The biaxial strain in the (001) plane at which the mean nearest-neighbour distance of Nb4N3 (I4/mmm) equals 2.123 Å, to within 0.003 Å, is found by calculations in GPAW 26.7.0 with PBEsol. The calculations are restricted to the settings -3.6, -2.4, -1.2 and 0 %.

Starting at −1.2 % gives 2.150 Å. The last result is too high, and stretching a crystal usually moves its atoms apart. Accordingly, −3.6 % is tried next. It yields 2.098 Å. Fitting a straight line to the last two runs gives roughly −2.4 %. The closest setting is −2.4 %, where the value is 2.124 Å. The result lies within the tolerance, and the search stops here, after three runs.